## A target shear modulus among crystals of space group P2_1/m

The search asks which of 8 crystals of space group P2_1/m has a shear modulus of 79.1 GPa, within 1.0 GPa. The shear modulus is calculated with SevenNet-0 in SevenNet, one candidate at a time. For each candidate, the mean nearest-neighbour distance is already available from earlier calculations and is collected in the table that follows.

```
candidate   mean nearest-neighbour distance (Å)
Pt2SiGe                                    2.45
NiPd2IrGe2                                 2.41
Ti2CoPtSi2                                 2.42
WMoO6                                      1.85
Pd4Si3Ge                                   2.47
NiCu2Sn                                    2.60
Pd2SiGe                                    2.49
Ni2SiGe                                    2.33
```

Since earlier results for crystals of space group P2_1/m show that those with a larger mean nearest-neighbour distance mostly have a lower shear modulus, the mean nearest-neighbour distance served as a guide in choosing the next candidate.

The search starts with Pd2SiGe, whose shear modulus comes out at 21.0 GPa. That result is too low, so the next candidate is a crystal with a smaller mean nearest-neighbour distance: WMoO6, whose mean nearest-neighbour distance is 1.85 Å. It gives 79.5 GPa. This crystal is the one that was looked for, and the search stopped here.